The question here is at which pressure the c-axis lattice thermal conductivity at 300 K of AlF3 (R-3c) reaches 35.2 W/(m K), within 0.7 W/(m K), and calculations with PET-MAD-S 1.6+D3(BJ) in UPET 0.3.1 are used to answer it. The search is confined to the settings 0, 2.5, 5 and 10 GPa, since these are the only ones at which a run can be made.

Starting at 2.5 GPa, one obtains 32.1 W/(m K). This is too low, and since a single run does not show which way to go, a second run is made at 0 GPa. It gives 26.3 W/(m K). The last two runs, joined by a straight line, suggest that the target is reached at about 3.8 GPa. We therefore take 5 GPa, the nearest setting, and obtain 35.7 W/(m K). This lies within the tolerance, and the search ends here.